Calculations with PET-OMat-S+D3(BJ), run in UPET, were used to find the pressure that brings the density of Si2GeO6 (C222) to 2.969 g/cm³, allowing a deviation of 0.010 g/cm³. For this question the available runs cover 0, 2, 4, 6 and 8 GPa only.

Starting at 0 GPa, the calculation gives 2.823 g/cm³. So far the result is too low. It is known that pressure raises the density, so 4 GPa is the natural next step, and it gives 2.922 g/cm³. By a linear estimate from the last two runs, the target should lie near 5.9 GPa. Using the closest available setting, 6 GPa, gives 2.972 g/cm³. With this the result falls inside the tolerance, so no further runs are needed.

Below, the same runs are set out one per row, following the order in which they were made.

| pressure (GPa) | density (g/cm³) |
|---|---|
| 0 | 2.823 |
| 4 | 2.922 |
| 6 | 2.972 |